We ask at which biaxial strain in the (010) plane the minimum optical phonon frequency of TaNbP2 (Imm2) reaches 158.43 cm⁻¹, within 0.80 cm⁻¹, and answer this with calculations using PBE in VASP. Runs are available at -2.4, -1.2, 0, +1.2 and +2.4 % and at no other settings.

The search starts at +1.2 %, where the result is 154.24 cm⁻¹. The first value is too low, but the way up is not yet clear. A run at -1.2 % gives 162.31 cm⁻¹. From the last two runs, a linear estimate gives about 0.0 %. The nearest setting we can use is 0 %, which yields 158.37 cm⁻¹. The value now falls within the tolerance, which ends the search after three runs.

The table below lists every run described above, in the order in which it was made.

```
strain (%)  min. optical phonon at Γ (cm⁻¹)
1.2                                  154.24
-1.2                                 162.31
0                                    158.37
```